The pressure at which ScAl3N4 (Pm-3m) reaches the density I was after

Using MACE-MPA-0+D3(BJ) in MACE, I looked for the pressure at which the density of ScAl3N4 (Pm-3m) equals 4.18 g/cm³ to within 0.01 g/cm³. I could only run the calculations at 0, 4, 8 and 12 GPa, so the answer has to come from those settings.

My first run, at 0 GPa, gives 4.11 g/cm³. So far the value was too low. It is well established that pressure raises the density, so the next setting to try was 4 GPa, and it gave 4.18 g/cm³. That result lies within the tolerance, so two runs were all it took.